Aim: find the biaxial strain in the (10-10) plane at which AuPd (R-3m) has a density of 14.935 g/cm³, within 0.010 g/cm³, using PBE in SIESTA. We can run at 0, +0.75, +1.5 and +2.25 % only.

The search starts at 0 %, which gives 15.120 g/cm³. Stretching a crystal usually lowers its density. With the current value too high, the next setting is +0.75 %, which yields 15.028 g/cm³.

From the last two runs, a straight line points to about +1.51 %. Running at the nearest setting, +1.5 %, gives 14.928 g/cm³. This meets the target of 14.935 g/cm³ within tolerance, and no further runs are needed.